The task is to find, among 15 crystals of three elements, a crystal whose density is 10.344 g/cm³, with a tolerance of 0.300 g/cm³. Each candidate is calculated in turn using PBE in VASP 6.6.1.

The mean atomic mass is already known for every candidate and is listed in the table below.

```
candidate                  mean atomic mass (u)
HfNbSi2 (Cmmm)                            81.89
Hf2VC3 (C2/m)                             73.99
Ta4PBr (P4mm)                            139.11
LaZnNi2 (P6_3/mmc)                        80.42
Hf5As5O2 (C2/m)                          108.25
Zn7Te5Se2 (R3m)                           89.54
AlCoCu (half-Heusler)                     49.82
Zr3TaC4 (P-6m2)                           62.83
Ta2VC3 (P-3m1)                            74.81
KFe2As2 (I4/mmm)                          60.13
KBiO3 (cubic perovskite)                  59.21
CsCdF3 (cubic perovskite)                 60.46
Nb2W3Mo (P3m1)                           138.88
Zn4TeS3 (P-43m)                           60.66
MnPtS2 (C2/m)                             78.53
```

Within crystals of three elements, earlier calculations suggest that a higher mean atomic mass usually comes with a higher density. That tendency guides which candidate is tried next.

First, Zn4TeS3 is calculated, giving 4.507 g/cm³. As the result lies below the target, the next choice is Hf5As5O2, with a higher mean atomic mass of 108.25 u. It gives 10.337 g/cm³. Since this agrees with 10.344 g/cm³, the crystal sought has been found, after two runs.